## Finding a crystal with a given minimum direct gap among crystals of four elements

The task: find one of 13 crystals of four elements whose minimum direct gap is 4.9 eV, within 0.2 eV. We calculate candidates one by one with GLLB-SC in GPAW. The crystal structures come from an earlier relaxation with r2SCAN. We already know the mean atomic mass for each candidate:

| candidate | structure | mean atomic mass (u) |
|---|---|---|
| KAs4BrO6 | P6/mmm | 42.89 |
| Al2GaInO6 | R3 | 33.45 |
| Cd2Pb6Se5S3 | Pm | 122.44 |
| Ba3MgNb2O9 | P-3m1 | 51.07 |
| CaCdPF | P4/nmm | 50.62 |
| TiPbSO2 | P4/mmm | 63.83 |
| Sr2Hf2TeO5 | I422 | 73.98 |
| Zn3TeSeS | Imm2 | 72.46 |
| Mg3Zn3Cd2O8 | Cm | 38.87 |
| Hf2TiGeO8 | P2 | 50.46 |
| Li5PS4Cl2 | Amm2 | 22.07 |
| Ba2ScNbO6 | P4/mmm | 50.85 |
| BaSrTi2O6 | I4mm | 41.67 |

We draw on earlier results for crystals of four elements. In these, a higher mean atomic mass mostly means a smaller minimum direct gap. That steers the choice. We start with BaSrTi2O6. The result is 3.8 eV. Below the target. Next comes Li5PS4Cl2, with a lower mean atomic mass of 22.07 u. It gives 4.8 eV. Target met: Li5PS4Cl2 yields 4.8 eV. This takes two runs.